### Selecting among crystals of three elements by maximum zone-centre phonon frequency without LO shift

The task is to find a crystal with a maximum zone-centre phonon frequency without LO shift of 359.95 cm⁻¹, within 10.00 cm⁻¹, among 9 crystals of three elements. Each candidate is calculated separately with optB88-vdW in CP2K 2026.2. The table below lists the mean nearest-neighbour distance of each candidate, as known from earlier calculations.

```
candidate  structure  mean nearest-neighbour distance (Å)
W2MoSi6         C222                               2.5778
Ta2CN          P-6m2                               2.2442
ZnGeS2          P4mm                               2.4663
ReTeS         P6_3mc                               2.5257
Sn3Se5S         P3m1                               2.7560
Zr3HfSe8       P-3m1                               2.6930
CaLa2Hf        P-3m1                               3.4416
La2AlSi         Amm2                               2.9048
SrHg2As2        R-3m                               2.8195
```

Among crystals of three elements, a larger mean nearest-neighbour distance has in earlier results mostly gone together with a lower maximum zone-centre phonon frequency without LO shift. The search draws on this tendency.

A first calculation for Sn3Se5S gives a maximum zone-centre phonon frequency without LO shift of 284.80 cm⁻¹. Since the value is too low, the next candidate should have a smaller mean nearest-neighbour distance. For ReTeS (2.5257 Å), the result is 366.63 cm⁻¹. This value is close enough to the target of 359.95 cm⁻¹. The search among the crystals ends here.